Using revPBE in SIESTA, we calculate the minimum direct gap of 11 crystals of two elements one at a time until one lies within 0.200 eV of 7.201 eV. The crystal structures were relaxed with PBEsol before these calculations. Below, the candidates are listed with their known mean atomic mass.

```
candidate    structure  mean atomic mass (u)
SiO2              Ima2                    20
SnO2            rutile                    50
PtS           P4_2/mmc                   114
Ga2O3             C2/m                    37
WO3             P6/mmm                    58
HfO2          P4_2/nmc                    70
Ge3N4           P6_3/m                    39
Si5Ge             C2/m                    36
SiO2            P3_221                    20
Rh3O4            Fd-3m                    53
GaP        zinc blende                    50
```

The search is guided by earlier results for crystals of two elements: where the mean atomic mass is higher, the minimum direct gap is mostly smaller.

Starting with Si5Ge, we get 0.724 eV. The result falls short of the target. We pick a crystal with a lower mean atomic mass, SiO2 (Ima2) at 20 u, and obtain 7.184 eV. With this result the target of 7.201 eV is met, and the search among the crystals is complete.